## Searching among point defects in crystals that contain arsenic for a given change in volume per atom

The task is to find, among 11 point defects in crystals that contain arsenic, a crystal whose change in volume per atom is −1.6 %, with a tolerance of 0.1 %. Each candidate is calculated in turn using PBE in the unnamed code. For each candidate, the distance to the site's neighbours is already known from previous calculations. These values are collected below.

```
candidate    crystal structure                      defect  mean distance to neighbours (Å)
Al5As2P3                   R3m  Sn-doped, cell of 40 atoms                           2.6128
TaNb3AsP3                 Pmm2                     16.7% S                           2.5480
Al7As5P2                   R3m  Hg-doped, cell of 56 atoms                           2.6295
Ga4Bi3As                  Amm2  Ge-doped, cell of 32 atoms                           2.5408
GaInAs2                   Amm2  Hg-doped, cell of 32 atoms                           2.6440
Al5As3P2                   R3m  Sn-doped, cell of 30 atoms                           2.6208
In3SbAs2                    Pm  Si-doped, cell of 24 atoms                           2.5364
Al5GaAs2P4                  Cm  Te-doped, cell of 36 atoms                           2.8297
Ga5In2As2P5                R3m   S-doped, cell of 42 atoms                           2.5049
GaAs                 NiAs type  Zn-doped, cell of 36 atoms                           2.6904
RbZn4As3                P4/mmm                    6.25% Ga                           2.5993
```

Within point defects in crystals that contain arsenic, earlier calculations suggest that a larger distance to the site's neighbours usually comes with a larger change in volume per atom. That tendency guides which candidate is tried next.

Starting with Sn-doped Al5As3P2, we obtain a change in volume per atom of 1.9 %. As the result lies above the target, the next choice is Si-doped In3SbAs2, with a smaller distance to the site's neighbours of 2.5364 Å. It gives −1.6 %. The result fits the target, so this is the crystal in question. In all, two runs were made.